Here, 16 crystals of space group Immm are candidates for a formation energy of −2.9160 eV/atom, with a tolerance of 0.1000 eV/atom. Their formation energies are calculated singly with r2SCAN, run in VASP, until one fits.

For each candidate, the mean nearest-neighbour distance is already known from previous calculations:

| candidate | mean nearest-neighbour distance (Å) |
|---|---|
| Sr3Cd2O5 | 2.281 |
| Hf3BN2 | 2.298 |
| CrGe2Se3 | 2.713 |
| Sr2PdSe3 | 2.694 |
| MgZn3F8 | 1.997 |
| VNi2 | 2.496 |
| Y2TaN3O | 2.064 |
| CdPb2S3 | 2.806 |
| Ca2MgO3 | 2.244 |
| Th2MnN3 | 2.138 |
| HfTi3O8 | 1.965 |
| ZrSi3O8 | 1.806 |
| VPd2 | 2.683 |
| Y2Sc2InN5 | 2.310 |
| TaNbAl2O8 | 1.938 |
| NiCuAg2Sn2 | 2.662 |

Among crystals of space group Immm, previous calculations indicate that a larger mean nearest-neighbour distance usually goes with a higher formation energy. This trend informs which candidate to examine next.

1. The first candidate is TaNbAl2O8, whose formation energy comes out as −3.1381 eV/atom.
2. With the value below the target, MgZn3F8 is chosen for its larger mean nearest-neighbour distance of 1.997 Å. Its result is −2.9156 eV/atom.

With this value close to −2.9160 eV/atom, the search has found its crystal after two runs.